Screening films that contain oxygen for a target electron affinity

In this section, 11 films that contain oxygen were searched for one with an electron affinity of 5.5 eV to within 0.1 eV. The runs were made one after another with RPBE in VASP 6.6.1. Relaxation of the crystal structures had been carried out earlier, with PBEsol.

For each candidate, the band gap was available from previous calculations, as the table shows.

| candidate | crystal structure | film | band gap (eV) |
|---|---|---|---|
| Al4SiO8(001) | C2/m | 7.4 Å | 2.530 |
| YTaO4(010) | P2_1/c | 9.9 Å | 3.712 |
| Ba2LaTaO6(010) | C2/m | 12.1 Å | 2.317 |
| NbGaO4(100) | C2/m | 11.9 Å | 3.299 |
| GeO2(100) | P4_2/mnm | 11.1 Å | 2.114 |
| Nb2O5(100) | Pmmn | 9.5 Å | 2.065 |
| Ta2O5(010) | Cmmm | 19.5 Å | 1.002 |
| Ti5Se2O8(001) | – | 12 Å, Se at the surface | 0.496 |
| ZrO2(110) | I4_1/amd | 4.2 Å | 2.763 |
| ZrHfO4(110) | I4_1/a | 5.4 Å | 2.900 |
| Cu2O(111) | Pn-3m | 9.8 Å | 0.569 |

Among films that contain oxygen, a larger band gap had mostly gone with a smaller electron affinity in earlier results. The choice of candidates followed this trend.

A first calculation, for YTaO4(010), gave an electron affinity of 3.5 eV. The result fell short of the target, and a candidate with a smaller band gap was chosen, Nb2O5(100) at 2.065 eV. This gave 4.1 eV. As the value was below the target, Ta2O5(010) was calculated next, having a smaller band gap, 1.002 eV. It gave 4.4 eV. This was too low, so a crystal with a smaller band gap was taken next: Ti5Se2O8(001), whose band gap was 0.496 eV. It gave 5.6 eV. This result met the target of 5.5 eV within the tolerance, so the crystal sought had been identified after four runs.